At which share of O replaced by N does the lattice parameter b of Li2PdO2 (Immm) come to 3.7920 Å, within 0.0009 Å? Calculations with PBE in the unnamed code answer this. For this exercise, the available settings are limited to 0, 4.17, 6.25 and 10 %.

At 6.25 %, the first run gives 3.8022 Å. The value is too high. One run alone does not tell the direction, so we try 10 % next and get 3.8087 Å.

Drawing a straight line through the last two results gives an estimate of about 0.4 %. We run at 0 %, the nearest available setting, and get 3.7914 Å. This result lies within the tolerance, and the search ends here.